Selection of a crystal from films with (010) faces that contain chlorine by its surface energy

We screen 8 films with (010) faces that contain chlorine for a surface energy of 0.147 J/m², allowing 0.005 J/m², with sequential PBEsol calculations in Quantum ESPRESSO. Earlier calculations provide the mean nearest-neighbour distance of each candidate, listed in the following table.

```
candidate      crystal structure    film  mean nearest-neighbour distance (Å)
Zn2NCl(010)               Pna2_1   3.6 Å                                1.929
KClO3(010)                P2_1/m   8.4 Å                                1.737
BaCSNCl(010)              P2_1/m   4.6 Å                                1.939
K3Na2Cl5(010)               Immm   9.1 Å                                2.925
ZnCl2(010)                Pna2_1  15.6 Å                                2.232
PbCl2(010)                  Pnma   9.0 Å                                2.758
Na2MnCl4(010)               Pbam  11.7 Å                                2.545
Li2AgCl3(010)               Immm   7.9 Å                                2.525
```

The choice of candidates follows a trend seen in earlier results for films with (010) faces that contain chlorine. In these, a larger mean nearest-neighbour distance usually comes with a lower surface energy.

Our first calculation, for Zn2NCl(010), gives 0.804 J/m². Since the result is too high, the next candidate has a larger mean nearest-neighbour distance. K3Na2Cl5(010) (2.925 Å) gives 0.123 J/m². A linear estimate from the last two results places the target near a mean nearest-neighbour distance of 2.890 Å. The nearest remaining candidate, PbCl2(010) with 2.758 Å, yields 0.147 J/m². This crystal is therefore the one we look for, and the search ends.